A search for a target band gap of LiPb2IO6 (Fm-3m) by adjusting the biaxial strain in the (111) plane

The aim is to find the biaxial strain in the (111) plane at which the band gap of LiPb2IO6 (Fm-3m) reaches 2.39 eV, within 0.01 eV. Calculations with PBE in VASP are used to answer this. At settings other than -3, -1.5, 0, +1.5 and +3 %, no runs could be done.

At +3 %, the first calculation gives 2.20 eV.

With the first run at the limit of the range and its value too low, only the settings on the far side were left to try. 0 % came next and gave 2.31 eV.

A linear estimate from the last two runs puts the target at about -2.2 %, so the next run is at -1.5 %, the nearest setting available. It gives 2.36 eV.

From a straight line through the last two runs, the target should be reached near -2.4 %. The run at -3 %, the nearest available setting, gives 2.41 eV.

No available setting meets the target. The results for -3 % and -1.5 % enclose 2.39 eV, yet both lie outside the tolerance. Of these, -3 % comes closest with 2.41 eV. Interpolating in a straight line gives about -2.4 % for the setting that would match.